### Selecting one of the crystals of four elements by its minimum direct gap

Target: a minimum direct gap of 1.72 eV, within 0.06 eV, among 12 crystals of four elements. Method: r2SCAN+rVV10 in VASP, one candidate per run. Before the search starts, the formation energy of the candidates is already available from earlier calculations. The values are collected here.

| candidate | structure | formation energy (eV/atom) |
|---|---|---|
| ScPbPI2 | P-6m2 | -0.7139 |
| WMo2Te4Se2 | P3m1 | -0.3630 |
| GaGeBi3Se7 | P3m1 | -0.3787 |
| Na2Cu2TeSe | P4mm | -0.6376 |
| Sn4TeSe2S | Pm | -0.4267 |
| Ba2TiPbO6 | P4mm | -2.7697 |
| LiYRhSb | F-43m | -0.9294 |
| BaLaAlO4 | I4mm | -3.4698 |
| ScGe2SbS5 | P3m1 | -0.7889 |
| SbAsTe2Se | R3m | -0.1151 |
| GeSnTeS | R3m | -0.2440 |
| MgZnSn2O4 | P4mm | -1.6959 |

For crystals of four elements, earlier results suggest that the formation energy and the minimum direct gap mostly move in opposite directions. Candidates with a higher formation energy are therefore expected to have a smaller minimum direct gap. We start with ScPbPI2. Its minimum direct gap comes out as 1.14 eV. Since the value is too low, the next crystal should have a lower formation energy. The choice is MgZnSn2O4, at -1.6959 eV/atom, and it yields 1.70 eV. This crystal is the one that was looked for, so the search ends here.